## Crystals of space group I-4: screening by formation energy

The question considered here is which of 11 crystals of space group I-4 has a formation energy of −0.4568 eV/atom, within 0.1000 eV/atom. The formation energy is calculated for one candidate at a time with r2SCAN in the unnamed plane-wave code. Earlier calculations provide the volume per atom for every candidate. These values are given in the following table.

```
candidate    volume per atom (Å³)
Zr2GeSnO8                  10.997
LiGeBO4                     9.975
ZrHfNbVO8                  10.793
BeCu2GeTe4                 25.613
LiCuHgPbTe4                32.491
ZnAu2GeTe4                 29.904
HfZnCu2Se4                 22.942
CdCuGe2P4                  20.457
InAu2BS4                   19.849
LiIn2AgS4                  23.735
Hg2GeSnAs4                 26.942
```

The choice follows a trend seen in earlier results for crystals of space group I-4, in which a larger volume per atom mostly goes with a higher formation energy.

1. The first candidate is LiIn2AgS4, for which the formation energy comes out as −0.8745 eV/atom.
2. A larger volume per atom is called for, as the last value was too low. For Hg2GeSnAs4, with a volume per atom of 26.942 Å³, the calculation gives −0.0272 eV/atom.
3. According to a linear estimate, a volume per atom of approximately 25.316 Å³ should meet the target. The nearest of the remaining crystals is BeCu2GeTe4, whose volume per atom is 25.613 Å³, and the calculation gives −0.2064 eV/atom.

The search ends without a match. From the results so far and the rule that guided the search, the wanted crystal should have a volume per atom between 23.735 Å³ and 25.613 Å³. None of the untried candidates falls in that range. The closest result was that of BeCu2GeTe4, at −0.2064 eV/atom.